## A hunt through crystals with the Heusler structure for a target minimum optical phonon frequency

We are looking for a crystal with a minimum optical phonon frequency of 88.0 cm⁻¹, within 4.0 cm⁻¹, among 10 crystals with the Heusler structure. The minimum optical phonon frequency of each candidate is calculated with PBEsol in VASP 6.6.1, one by one. We can start from earlier results, which give the following values of mean nearest-neighbour distance for the candidates.

```json
[
  {"candidate": "Ac2ZnSn", "mean nearest-neighbour distance (Å)": 3.420},
  {"candidate": "Ti2PtMo", "mean nearest-neighbour distance (Å)": 2.689},
  {"candidate": "LiIn2Pt", "mean nearest-neighbour distance (Å)": 2.819},
  {"candidate": "LiAl2Pt", "mean nearest-neighbour distance (Å)": 2.614},
  {"candidate": "MgSc2Tl", "mean nearest-neighbour distance (Å)": 3.055},
  {"candidate": "KLi2Sb", "mean nearest-neighbour distance (Å)": 3.087},
  {"candidate": "LiGa2Pt", "mean nearest-neighbour distance (Å)": 2.636},
  {"candidate": "MnNi2P", "mean nearest-neighbour distance (Å)": 2.427},
  {"candidate": "TiPd2Ir", "mean nearest-neighbour distance (Å)": 2.675},
  {"candidate": "MnBe2Co", "mean nearest-neighbour distance (Å)": 2.272}
]
```

Past results for crystals with the Heusler structure point the way, since a larger mean nearest-neighbour distance in these crystals has mostly come with a lower minimum optical phonon frequency.

1. We start with TiPd2Ir, which comes out at 107.9 cm⁻¹.
2. The result is above the target, so we turn to a crystal with a larger mean nearest-neighbour distance, namely Ti2PtMo (2.689 Å), which gives 185.8 cm⁻¹.
3. With Ti2PtMo, the value moved away from the target rather than toward it. The mean nearest-neighbour distance is a guide, not the whole answer, so we carry on. Since the value exceeds the target, Ac2ZnSn was taken next because of its larger mean nearest-neighbour distance of 3.420 Å. The result is 85.9 cm⁻¹.

So this is the crystal we set out to find, and it took three runs to get there.